The goal is a mean nearest-neighbour distance of 1.9662 Å for Sc2Ga5InN8 (P-42m), with a tolerance of 0.0005 Å, and the setting we vary is the strain along [001] under uniaxial stress. Each run is a GFN1-xTB calculation in tblite 0.8.0. The set of possible runs is limited to -2, -1, 0, +1 and +2 %.

Our first setting is 0 %, and it gives 1.9611 Å. The value so far is too low. We know that stretching a crystal usually moves its atoms apart, so the next setting should lie on the side that corrects this. That points to +2 %, which gives 1.9661 Å. This is close enough to the target of 1.9662 Å, and we can stop.